The objective is to find, among 14 crystals of space group P-4m2, a crystal whose effective hole mass is 1.441 mₑ within 0.060 mₑ. Each candidate is calculated separately with r2SCAN in GPAW 26.7.0.

Values of the band gap from earlier calculations are available for all candidates and are tabulated below.

```
candidate,band gap (eV)
Al4As3P,1.702
YNbO4,2.128
LiInSe2,1.692
LiIn3As2Se2,0.778
TiSiC2,0.827
CdPbSe2,1.052
ZnCdO2,0.341
SiGeSn2,0.298
Zn3HgSe4,1.000
RbScCdN2,0.636
CdZnS2,1.919
LiGa3As2Se2,1.217
CsKAl2F8,7.546
InBN2,1.137
```

For crystals of space group P-4m2, earlier results indicate that the effective hole mass is mostly larger where the band gap is larger. This trend is used to select the next candidate. The first candidate is ZnCdO2, whose effective hole mass comes out as 0.226 mₑ. With the result too low, a candidate with a larger band gap is selected, namely CdZnS2 at 1.919 eV. It yields 0.375 mₑ. To raise the result, the next crystal has a larger band gap: YNbO4, at 2.128 eV. Its calculation gives 1.434 mₑ. This is the crystal in question, and no further candidates are examined.